Which of the films that contain zirconium has the wanted density of states near the Fermi level

Which of 15 films that contain zirconium has a density of states near the Fermi level of 0.576 states/eV per atom, within 0.050 states/eV per atom? The density of states near the Fermi level is calculated with PBEsol in VASP, one candidate at a time.

Values of the mean nearest-neighbour distance from earlier calculations are collected below for all candidates.

```
candidate         crystal structure    film  mean nearest-neighbour distance (Å)
Zr3Ga2(100)                  P4/mbm   3.6 Å                                 2.77
Zr2HfTiN2(010)                 Amm2   3.8 Å                                 2.13
ZrHfCN(11-20)                  P3m1   8.0 Å                                 2.17
LuZrHf2(11-20)                P-6m2   8.1 Å                                 3.03
ZrNbCN(11-20)                   R3m   4.8 Å                                 2.15
ZrC(001)                  rock salt  18.7 Å                                 2.30
ZrWN2(11-20)                  P-6m2   7.3 Å                                 2.08
Zr3CN2(001)                  I4/mmm  13.8 Å                                 2.25
LiZrSiAs(100)                P4/nmm   7.3 Å                                 2.51
Zr2InCo2(100)                P4/mbm   7.1 Å                                 2.57
Zr5HfAgAu2(100)                Fmm2   4.6 Å                                 2.82
ZrSi(110)                      Cmcm  10.5 Å                                 2.56
ZrHfAl6(100)                   I4mm   8.0 Å                                 2.81
ZrSi2(001)                     Fddd   8.9 Å                                 2.54
Zr2Hf2C3N(11-20)               R-3m   4.9 Å                                 2.23
```

The choice is guided by earlier results for films that contain zirconium: those with a larger mean nearest-neighbour distance mostly have a higher density of states near the Fermi level. Zr2InCo2(100) is the first candidate. Its density of states near the Fermi level is 0.783 states/eV per atom. Since the result is too high, LiZrSiAs(100) is chosen for its smaller mean nearest-neighbour distance (2.51 Å). It gives 0.477 states/eV per atom. A straight line through the last two results puts the target at a mean nearest-neighbour distance of about 2.53 Å. Of those left, ZrSi2(001) comes nearest (2.54 Å), and it gives 0.564 states/eV per atom. This is within the tolerance of the target, so this crystal is the one sought.